Screening films that contain iron for a target work function

In this section, 11 films that contain iron were searched for one with a work function of 4.666 eV to within 0.020 eV. The runs were made one after another with PBE in Quantum ESPRESSO. Values of the mean nearest-neighbour distance, known for each candidate from earlier work, are given in the table below.

| candidate | crystal structure | film | mean nearest-neighbour distance (Å) |
|---|---|---|---|
| FeCo2Ge(110) | Heusler | 8.1 Å | 2.42 |
| Fe3Si(110) | Fm-3m | 4.0 Å | 2.40 |
| BeFeNi2(110) | P4/mmm | 5.4 Å | 2.29 |
| FeSi2(111) | fluorite | 15.6 Å | 2.31 |
| FePd3(100) | Pmmn | 6.7 Å | 2.68 |
| FeCoPt(0001) | – | 12 Å, Pt at the surface | 2.50 |
| Fe2NiPt(110) | Pmmm | 4.3 Å | 2.46 |
| FeMo2(001) | Fmmm | 6.4 Å | 2.59 |
| Ti2FeS4(001) | C2/m | 15.8 Å | 2.38 |
| Fe2CoPd(110) | P4/mmm | 5.8 Å | 2.47 |
| TiFeS2(10-10) | P-3m1 | 8.7 Å | 2.35 |

Previous results had indicated that, among films that contain iron, a larger mean nearest-neighbour distance usually meant a larger work function, and candidates were chosen with this in view.

The first candidate was FeCo2Ge(110), whose work function came out at 4.720 eV.

As the value was above the target, Ti2FeS4(001) was calculated next, having a smaller mean nearest-neighbour distance, 2.38 Å. It gave 4.542 eV.

By a linear estimate through the last two results, the target lay at a mean nearest-neighbour distance of about 2.41 Å. Of those not yet calculated, Fe3Si(110), at 2.40 Å, came closest. It gave 4.674 eV.

With this, the crystal in question had been found, and the search concluded.